Calculations with optB88-vdW in SIESTA 5.4.2 are used to find which of 13 crystals that contain nickel has a net spin moment per atom of 0.975 μB to within 0.040 μB, treating one candidate at a time. For each candidate, the volume per atom has already been calculated. The values are as follows.

```
candidate	structure	volume per atom (Å³)
NaNiCuS2	P3m1	16.9
TiCo2Ni	P4/mmm	11.6
FeNi	P4/mmm	11.2
MnCo2Ni	P4/mmm	10.8
Ni2P2Se3S3	R3	20.5
CoNiCu	Imm2	11.2
Co2NiRu	P4/mmm	11.6
Rb2ZnNiCl6	P-3m1	24.8
CoNiPd2	Cm	13.2
NiICl	R3m	24.7
FeNi3	Cu3Au type	11.1
Co2NiCu	P4/mmm	11.2
Ni2SBr2O	Pmm2	18.3
```

Among crystals that contain nickel, earlier results indicate that a larger volume per atom mostly goes with a smaller net spin moment per atom. The search uses this as a guide.

The search starts with TiCo2Ni, for which the calculation gives 0.365 μB.

Since the value falls short of the target, the next candidate should have a smaller volume per atom. The calculation for MnCo2Ni, whose volume per atom is 10.8 Å³, gives 0.949 μB.

This lies within the tolerance, and the crystal is accordingly the one being looked for.